Calculations with PBEsol in Quantum ESPRESSO, one candidate at a time, are to find which of 13 films with (11-20) faces has an electron affinity of 4.611 eV within 0.080 eV. The table below lists the band gap of every candidate, taken from earlier calculations.

| candidate | crystal structure | film | band gap (eV) |
|---|---|---|---|
| SnPb4Se3S2(11-20) | R-3m | 8.5 Å | 0.83 |
| SrMoSnO6(11-20) | P312 | 8.0 Å | 1.49 |
| Ge(11-20) | P6_3/mmc | 6.0 Å, H-capped | 1.88 |
| CdGeN2(11-20) | P3m1 | 6.6 Å | 0.23 |
| GaBP2(11-20) | R3m | 7.1 Å | 0.74 |
| Al2GaSb3(11-20) | – | 9 Å, Sb at the surface | 0.61 |
| Al2PN(11-20) | R3m | 3.5 Å | 2.64 |
| Rb2PdC2(11-20) | P-3m1 | 10.7 Å | 1.24 |
| InAlN2(11-20) | R3m | 9.9 Å | 0.90 |
| Zn5Te4Se(11-20) | R3m | 4.2 Å | 2.40 |
| AlGaCu2O4(11-20) | P-3m1 | 5.8 Å | 1.02 |
| SnGeSiC(11-20) | P3m1 | 7.4 Å | 0.27 |
| GaIn4As3P2(11-20) | R3m | 6.3 Å | 0.42 |

Among films with (11-20) faces, a larger band gap has mostly come with a smaller electron affinity in earlier results, which guides the selection.

The first candidate is SnPb4Se3S2(11-20), with an electron affinity of 3.603 eV.

The result is too low, which points to a smaller band gap. The next candidate is therefore CdGeN2(11-20), with a band gap of 0.23 eV, and it gives 4.990 eV.

A straight line through the last two results puts the target at a band gap of about 0.39 eV. Of the crystals left, GaIn4As3P2(11-20) comes nearest, at 0.42 eV, and gives 4.649 eV.

The result meets the target of 4.611 eV within the tolerance, so this is the crystal sought.